Search over share of Al replaced by Ga for a wanted shear modulus of Sc4Al3InN8 (P2/m)

Calculations with PET-OMAD-S in UPET 0.3.1 were used to find the share of Al replaced by Ga at which Sc4Al3InN8 (P2/m) has a shear modulus of 149.5 GPa, within 1.0 GPa. Calculations are restricted to the settings 0, 33.3, 66.7 and 100 %, and no others can be run.

At 66.7 %, the first run gave 129.9 GPa.

Too low a value was obtained, and one run does not show which way to go. A second run at 0 % gave 149.9 GPa.

With this result the target of 149.5 GPa is reached within the tolerance, and the search was ended after two runs.

By interpolation between the runs, exactly 149.5 GPa would be reached at about 1.3 %.